Finding the strain along [0001] under uniaxial stress at which WMoSeS3 (P3m1) reaches a target density

Using PBE+D3(BJ) in GPAW 26.7.0, we search for the strain along [0001] under uniaxial stress at which the density of WMoSeS3 (P3m1) equals 7.14 g/cm³ within 0.01 g/cm³. Keep in mind that runs exist for -4.5, -3, -1.5 and 0 % only.

The calculation at -4.5 % comes out at 7.33 g/cm³.

The current value is too high. We know that stretching a crystal usually lowers its density. That points to -1.5 % as the next setting, and it gives 7.14 g/cm³.

That is close enough to the target of 7.14 g/cm³, and we stop after two runs.